Finding the pressure that gives TiSi2 (Fddd) a set lattice parameter c

This section looks at the lattice parameter c of TiSi2 (Fddd). We look for the pressure where it equals 8.312 Å, within 0.010 Å. All runs use PBEsol in VASP. The runs are limited to 0, 4, 8, 12 and 16 GPa.

We begin with a run at 0 GPa. It gives 8.512 Å. The result was too high, so the setting had to change. From physics, pressure usually shortens the lattice parameters. This points to 8 GPa, which gave 8.405 Å. A straight line through the last two runs reaches the target at about 15.0 GPa. The nearest setting we can use is 16 GPa. It gives 8.314 Å. That is close enough to the target of 8.312 Å. The search stops here.